## Dependence of the mean nearest-neighbour distance of MoC (WC type) on biaxial strain in the (0001) plane

This search addresses the biaxial strain in the (0001) plane at which MoC (WC type) attains a mean nearest-neighbour distance of 2.2097 Å (tolerance 0.0010 Å), using VASP 6.6.1 at the r2SCAN level. The accessible settings were limited to -0.75, 0, +0.75 and +1.5 %, and no intermediate values were considered.

The first run, at 0 %, gives 2.1956 Å. +0.75 % was tried next, because the value so far was too low and stretching a crystal usually moves its atoms apart. It gave 2.2027 Å. A straight line through the last two runs reaches the target at about +1.49 %. The nearest available setting, +1.5 %, gives 2.2099 Å. The target of 2.2097 Å is thus met within the tolerance, and no further runs were required.

All runs described above are listed in the table below in the order in which they were performed.

```
strain (%)  mean nearest-neighbour distance (Å)
0                                        2.1956
0.75                                     2.2027
1.5                                      2.2099
```